# The elastic constant C33 of crystals of space group P4/mmm that contain nitrogen: a screening

Among 14 crystals of space group P4/mmm that contain nitrogen, we look for one that reaches an elastic constant C33 of 415 GPa, within 20 GPa, calculating each candidate with PBEsol in SIESTA. We know the formation energy of each candidate from earlier calculations, and the table shows these values.

```
candidate  formation energy (eV/atom)
YAlN2                          -1.385
BaNa2NCl                       -0.933
ZrTiN2                         -2.100
ScAlN2                         -1.789
ZrHfN2                         -2.190
Nb2SiN                         -0.363
YScN2                          -2.120
ZrTaCN                         -1.378
BaNa2BrN                       -0.893
BaNa2IN                        -0.812
Mg3BN3                         -1.028
Sc5InN6                        -1.933
ZrNbCN                         -1.369
AgHg2N                          0.786
```

Earlier results for crystals of space group P4/mmm that contain nitrogen show that those with a higher formation energy mostly have a lower elastic constant C33, and this guides the choice of the next candidate. The first candidate, Mg3BN3, gives 266 GPa. Too low, so we pick a crystal with a lower formation energy, namely ScAlN2 at -1.789 eV/atom. It yields 405 GPa. This value meets the target of 415 GPa, so the search has found its crystal.